This record follows a search through 13 crystals that contain aluminium for a Young's modulus of 75.82 GPa, within 9.00 GPa. Each candidate is calculated in turn with r2SCAN, using the unnamed plane-wave code.

The formation energy of each candidate is known from earlier calculations and is listed below.

```
candidate             formation energy (eV/atom)
LaYAl2O6 (Imm2)                           −3.604
ThLuAl6 (P-6m2)                           −0.415
Al5AsP4 (I-4)                             −0.724
Zn2AlCu5 (I4/mmm)                         −0.146
Al3Ga2InP6 (P31m)                         −0.600
AlInO3 (R-3c)                             −2.482
ThAl4C4 (I4/m)                            −0.389
Al6Ni3PtRu2 (P4/mmm)                      −0.767
AlGa3Bi3P (Pmm2)                          −0.089
TiAlC2 (P4/mmm)                           −0.206
AlGaInSb3 (Cm)                            −0.241
LuAl3O6 (R3)                              −3.366
Al2RhIr (P3m1)                            −0.372
```

In earlier results for crystals that contain aluminium, the Young's modulus was mostly lower when the formation energy was higher. The next candidate is chosen with this in mind.

Starting with LaYAl2O6, we obtain 306.59 GPa. The value is too high, which points to a higher formation energy. The next choice, ThAl4C4 at −0.389 eV/atom, yields 279.01 GPa. The result lies above the target, so the search moves to a higher formation energy. AlGa3Bi3P, at −0.089 eV/atom, gives 72.99 GPa. That matches the target of 75.82 GPa, so this crystal is the one sought.